The task is to find the pressure at which Cd2SnTeSe2 (P3m1) has a lattice parameter a of 4.0563 Å, to within 0.0050 Å. The calculations use PBEsol in GPAW 26.7.0. The choice of settings is limited to 0, 1.5, 3, 4.5 and 6 GPa.

We start at 0 GPa and obtain 4.1393 Å.

The value so far is too high. Since pressure usually shortens the lattice parameters, the next run uses 1.5 GPa. It gives 4.1089 Å.

The linear estimate from the last two runs is about 4.1 GPa. We use the closest setting, 4.5 GPa, and get 4.0583 Å.

This meets the target of 4.0563 Å within the tolerance, and the search stops.